At which pressure does the volume per atom of YB2 (P6/mmm) come to 11.927 Å³, within 0.040 Å³? Calculations with PBE in CP2K 2026.2 are used to answer this. Only the settings 0, 3, 6 and 12 GPa were available for the runs.

At 0 GPa, the first run yields 12.128 Å³.

The value so far is too high. Since pressure lowers the volume per atom, the next setting is 6 GPa, which gives 11.714 Å³.

From a linear estimate through the last two runs, the target lies near 2.9 GPa, so the next run is at 3 GPa, the closest setting available. It gives 11.912 Å³.

That result lies close enough to 11.927 Å³, so no further run is needed.